The task is to find the strain along [001] under uniaxial stress at which CoNiPt2Si4 (Pm) has a mean nearest-neighbour distance of 2.333 Å, within 0.001 Å. I use PET-OMat-S calculations in UPET 0.3.1 for it. The available runs cover -1, 0, +1 and +2 %, with nothing in between.

The first run, at -1 %, gives 2.324 Å. The value so far is too low. Since stretching a crystal usually moves its atoms apart, I move to 0 %, which gives 2.327 Å. Drawing a straight line through the last two results, I expect the target near +2.0 %. I run the nearest available setting, +2 %, and get 2.333 Å. It falls within the tolerance, which ends the search after three runs.